To identify which of 9 crystals that contain phosphorus had a maximum zone-centre phonon frequency without LO shift of 266.1 cm⁻¹ within 10.0 cm⁻¹, the candidates were calculated individually with PET-OMat-S+D3(BJ) in UPET 0.3.1.

The table below gives the known mean atomic mass of each candidate.

| candidate | mean atomic mass (u) |
|---|---|
| LuTlPI (R3m) | 134.3 |
| Ga2AsP (P-4m2) | 61.3 |
| Al2GaSbP2 (P3m1) | 51.2 |
| YPS4 (I-4) | 41.4 |
| In2AsP (R3m) | 83.9 |
| Ti2InNi2P (R3m) | 59.8 |
| LaPS4 (I-4) | 49.7 |
| In4As3P (P-43m) | 89.4 |
| Ga4As3P (R3m) | 66.8 |

Earlier results for crystals that contain phosphorus showed that those with a higher mean atomic mass mostly had a lower maximum zone-centre phonon frequency without LO shift, and this guided the choice of candidates.

LaPS4 was calculated first, and its maximum zone-centre phonon frequency without LO shift was found to be 543.8 cm⁻¹. Being too high, the result led to the choice of LuTlPI, a crystal with a higher mean atomic mass of 134.3 u, which yielded 261.9 cm⁻¹. This crystal matched the target of 266.1 cm⁻¹, and the search ended after two runs.